We search 8 hydrogen interstitials in crystals that contain oxygen for a defect formation energy of 0.43 eV within 0.05 eV, calculating each candidate separately with PET-MAD-S 1.6 in UPET.

From earlier calculations, the maximum shift of a host atom of every candidate is known:

```
candidate  crystal structure                            defect  max. shift of a host atom (Å)
HfO2                  Pca2_1  H interstitial, cell of 25 atoms                           0.12
Cd6SnO8                Fm-3m  H interstitial, cell of 31 atoms                           0.40
MgCuO2              I4_1/amd  H interstitial, cell of 33 atoms                           0.32
Zr2HfNbO8              I-42m  H interstitial, cell of 25 atoms                           0.59
ZrHfO4                    Pc  H interstitial, cell of 25 atoms                           0.27
KSrNbPO6               F-43m  H interstitial, cell of 41 atoms                           0.39
HfSn3O8                 Cmmm  H interstitial, cell of 25 atoms                           0.29
AlGa2InO6                 R3  H interstitial, cell of 41 atoms                           0.25
```

Earlier results for hydrogen interstitials in crystals that contain oxygen show that those with a larger maximum shift of a host atom mostly have a lower defect formation energy. This guides the choice among the candidates.

The first candidate is the H interstitial in AlGa2InO6, with a defect formation energy of 0.81 eV. That is too high, so the next candidate has a larger maximum shift of a host atom: the H interstitial in MgCuO2, at 0.32 Å. It gives 0.18 eV. A straight line through the last two results puts the target at a maximum shift of a host atom of about 0.29 Å. Among the remaining candidates, the H interstitial in HfSn3O8 comes nearest (0.29 Å), and it gives 0.41 eV. This crystal reaches the target of 0.43 eV within the tolerance, and the search stops.